Calculations with PET-OMAD-S in UPET determine at which biaxial strain in the (10-10) plane the strain normal to the plane of Si7Sn5 (P3m1) reaches −1.251 % within 0.100 %. Computations were restricted to -1.6, -0.8, +0.8 and +1.6 %.

At −1.6 %, the first run yields 1.384 %. The value so far is too high. Since a crystal that is stretched in a plane usually gets thinner across it, the next setting is −0.8 %, which gives 0.678 %.

A linear estimate from the last two runs puts the target at about +1.39 %. The nearest setting available is +1.6 %, which gives −1.309 %. This lies within tolerance, so the search stops after three runs.